The question now is at which pressure the lattice parameter a of AlFeBi2O6 (P4/mmm) reaches 3.740 Å, to within 0.003 Å. I answer it with PBE calculations in VASP. The runs I have available cover 0, 3, 6 and 12 GPa and nothing in between.

At 0 GPa I obtain 3.805 Å. The current result is too high. I use the fact that pressure usually shortens the lattice parameters, so 6 GPa is the natural next step. It gives 3.769 Å. Drawing a straight line through the last two results, I expect the target near 10.8 GPa. I take the closest available setting, 12 GPa, and get 3.738 Å. The result lies within the tolerance of the target, so I am done after three runs.